Here is the question. Which of these 8 crystals of space group P3m1 that contain oxygen has a band gap of 3.535 eV, within 0.070 eV? We calculate the band gap one candidate at a time, with HSE06 in VASP.

Here is the volume per atom of each candidate. We know these from earlier calculations.

| candidate | volume per atom (Å³) |
|---|---|
| MgZnO2 | 11.9 |
| YBiO3 | 14.5 |
| AlAgO2 | 10.7 |
| SiSn3O8 | 25.0 |
| TiSi3O8 | 18.5 |
| Ti3SiO8 | 22.1 |
| Si3SnO8 | 19.3 |
| Rb2KNb3O9 | 13.4 |

Here is a rule of thumb for crystals of space group P3m1 that contain oxygen. When the volume per atom is larger, the band gap is mostly larger, too. Earlier results support this, and we use it to choose. The first candidate is AlAgO2. Its band gap comes out at 2.735 eV. The value is below the target. Next comes a crystal with a larger volume per atom: Rb2KNb3O9, at 13.4 Å³. Its result is 4.102 eV. Fit a line through the two latest results. It suggests a volume per atom of roughly 12.3 Å³. Among the rest, MgZnO2 is closest with 11.9 Å³. That gives 3.494 eV. This is close enough to 3.535 eV. So this crystal is the one we wanted.